## Adjustment of biaxial strain in the (100) plane to reach the required mean nearest-neighbour distance of AlGaO3 (Cm)

Calculations with PBEsol in VASP 6.6.1 were run to find the biaxial strain in the (100) plane that brought the mean nearest-neighbour distance of AlGaO3 (Cm) to 1.8236 Å within 0.0005 Å. The calculations could be set up at -2.25, -1.5, -0.75 and 0 % and at no other settings.

The first run, at 0 %, gave 1.8270 Å. Because stretching a crystal usually moves its atoms apart, and because the value so far was too high, the search continued with −0.75 %. This run gave 1.8234 Å. The result met the target of 1.8236 Å within the tolerance, so no further runs were made.